Matching a wanted minimum direct gap across crystals of space group Pmc2_1

Sought among 11 crystals of space group Pmc2_1: a minimum direct gap of 5.07 eV, within 0.20 eV. Candidates are calculated one at a time with HSE06@PBE in GPAW. Before these calculations, all structures were relaxed with PBE. The candidates with their known mean atomic mass:

```
candidate  mean atomic mass (u)
LiHO                       7.98
MgHf2ZnO6                 54.27
SrF2                      41.87
MgZnGe2O6                 33.09
SiGe                      50.36
LiTeH                     45.18
MgZnSi2O6                 24.18
GaAlN2                    31.18
LiHS                      13.34
ZnCdSe2                   83.93
MgZnSn2O6                 42.31
```

The search is guided by earlier results for crystals of space group Pmc2_1: where the mean atomic mass is higher, the minimum direct gap is mostly smaller. For MgZnSi2O6, the first candidate, minimum direct gap is 6.38 eV. The result is too high, which points to a higher mean atomic mass. The next candidate is therefore SrF2, with a mean atomic mass of 41.87 u, and it gives 8.44 eV. Against the rule of thumb, the result for SrF2 moved away from the target. Mean atomic mass alone does not decide it. Search continues. To lower the result, a candidate with a higher mean atomic mass was selected: ZnCdSe2, with 83.93 u. It gives 1.62 eV. The last two results, joined linearly, point to a mean atomic mass of about 62.65 u. Of those left, MgHf2ZnO6 is closest (54.27 u). Result 5.15 eV. This crystal is the one looked for, and the search ends here.